Which share of Sb replaced by P gives GaAlSb2 (Cm) a density of 4.45 g/cm³, to within 0.07 g/cm³? We find out by calculating with PBEsol in VASP. The runs are limited to 0, 25, 50, 75 and 100 %, and nothing in between.

We begin with 100 %, which gives 3.25 g/cm³. Starting at an end of the range, we get a value that is too low. That leaves one direction to search in. 75 % comes next and gives 3.82 g/cm³. Fitting a straight line to the last two results, we land at roughly 47 %. The closest setting is 50 %, and there we get 4.26 g/cm³. The last step helps but doesn't reach the target, so we continue to 25 %. That gives 4.61 g/cm³. No setting does the job. The neighbours 25 % and 50 % bracket 4.45 g/cm³, but both miss the tolerance. Of the two, 25 % gets nearest, with 4.61 g/cm³. Interpolating linearly between them, we would hit 4.45 g/cm³ at about 36 %.